One candidate at a time, the volume per atom of 12 crystals that contain oxygen is calculated with MACE-MPA-0 in MACE 0.3.16 until one comes to 14.39 Å³, within 0.20 Å³.

The table below lists the mean atomic mass already known for each candidate.

```
candidate	mean atomic mass (u)
Sc2NbSbO8 (Cm)	36.0
MoTe3O12 (P4/m)	41.9
LaTaPb2O6 (I4/m)	83.0
WO3 (P2_1/c)	58.0
ZnCdSn2O4 (Pm)	59.9
Lu2Sn2O7 (Fd-3m)	63.6
SrSnO3 (P4/mbm)	50.9
Ti3GeO8 (C2/m)	28.7
CsNbO3 (cubic perovskite)	54.8
In6WO12 (R-3)	56.0
Zr6TiGeO16 (C2)	38.5
Ce2AlRuO6 (P4/mmm)	50.4
```

Among crystals that contain oxygen, a higher mean atomic mass mostly goes with a larger volume per atom, according to earlier results. The search uses this.

Starting with Ti3GeO8 gives a volume per atom of 10.44 Å³. The result falls short of the target. Next is a crystal with a higher mean atomic mass, ZnCdSn2O4 (59.9 u), which gives 16.36 Å³. From the last two points, a linear estimate points to a mean atomic mass of roughly 49.5 u. Ce2AlRuO6, with 50.4 u, is the nearest candidate left. Its result is 11.57 Å³. A straight line through the last two results puts the target at a mean atomic mass of about 56.0 u. Of the remaining candidates, In6WO12 comes nearest, with 56.0 u. It gives 12.88 Å³. To bring the value up, WO3 is taken next, with a higher mean atomic mass of 58.0 u. It gives 14.33 Å³. This is the crystal that was looked for, after five runs.